Searching among crystals of space group P6/mmm that contain carbon for a crystal with a chosen density of states near the Fermi level

Target for this search: a density of states near the Fermi level of 0.264 states/eV per atom, within 0.010 states/eV per atom, among 8 crystals of space group P6/mmm that contain carbon. Candidates are calculated in turn with r2SCAN in the unnamed plane-wave code. Earlier calculations already provide mean nearest-neighbour distance for all candidates, summarised in this table.

| candidate | mean nearest-neighbour distance (Å) |
|---|---|
| CuC6 | 1.568 |
| TaC2 | 2.047 |
| AgC6 | 1.701 |
| TiC2 | 1.845 |
| ZrC2 | 2.067 |
| LiC6 | 1.561 |
| ScC2 | 1.890 |
| NbC2 | 2.030 |

Earlier results for crystals of space group P6/mmm that contain carbon show that those with a larger mean nearest-neighbour distance mostly have a higher density of states near the Fermi level. This guides the choice among the candidates.

The first candidate is ZrC2, with a density of states near the Fermi level of 0.293 states/eV per atom. Since the result is too high, NbC2 is chosen next for its smaller mean nearest-neighbour distance of 2.030 Å, and it gives 0.435 states/eV per atom. This moved away from the target. Clearly mean nearest-neighbour distance is not the only factor, as NbC2 shows, and the search continues. Since the result is above the target, AgC6 is chosen next for its smaller mean nearest-neighbour distance of 1.701 Å. Its result is 0.119 states/eV per atom. Joining the last two results by a straight line gives a mean nearest-neighbour distance of about 1.852 Å. TiC2, with 1.845 Å, is nearest among those left and yields 0.262 states/eV per atom. This crystal is the one that was looked for, and the search ends here.